Which of 11 films that contain magnesium has a surface energy of 1.05 J/m², to within 0.07 J/m²? We calculate the surface energy with r2SCAN in VASP 6.6.1, one candidate at a time. The mean nearest-neighbour distance of each candidate is known from earlier calculations and is listed below.

\begin{tabular}{lrrr}
\hline
candidate & crystal structure & film & mean nearest-neighbour distance (Å) \\
\hline
MgCdSe2(11-20) & R3m & 10.8 Å & 2.556 \\
Sr2MgWO6(100) & I4/m & 11.1 Å & 2.007 \\
Mg2TaN3(010) & C2/m & 4.6 Å & 2.067 \\
MgO(001) & rock salt & 10.4 Å & 2.091 \\
MgCuSb(110) & half-Heusler & 6.5 Å & 2.603 \\
Mg3HgSe2S2(11-20) & P3m1 & 6.2 Å & 2.454 \\
MgZnSeS(11-20) & P3m1 & 8.0 Å & 2.367 \\
Mg2Si(311) & antifluorite & 17.2 Å & 2.636 \\
MgHgSe2(11-20) & R3m & 10.7 Å & 2.563 \\
MgReN2(11-20) & P6\_3/mmc & 4.3 Å & 1.893 \\
MgSiN2(010) & Pna2\_1 & 9.7 Å & 1.786 \\
\hline
\end{tabular}

Among films that contain magnesium, a larger mean nearest-neighbour distance has mostly gone together with a lower surface energy in earlier results, and this guides our choice.

First we calculate MgZnSeS(11-20) and find 0.48 J/m². We fall short of the target, so the next candidate is MgO(001), with a smaller mean nearest-neighbour distance of 2.091 Å. Its result is 1.10 J/m². This value is within the tolerance, so this crystal is the one we wanted.